At which strain along [110] under uniaxial stress does the volume per atom of Zn2CdHgTe4 (I-4) come to 32.96 Å³, within 0.01 Å³? This question is addressed by PET-OMat-S calculations performed with UPET 0.3.1. No settings other than 0, +0.75, +1.5 and +2.25 % were included in the calculations.

An initial run at 0 % yields 32.85 Å³.

The result to date is too low. It is established that stretching a crystal usually gives it more volume, so the search continues with +0.75 %, for which a value of 32.96 Å³ is obtained.

The target is reproduced within the tolerance, and the search terminates at this point.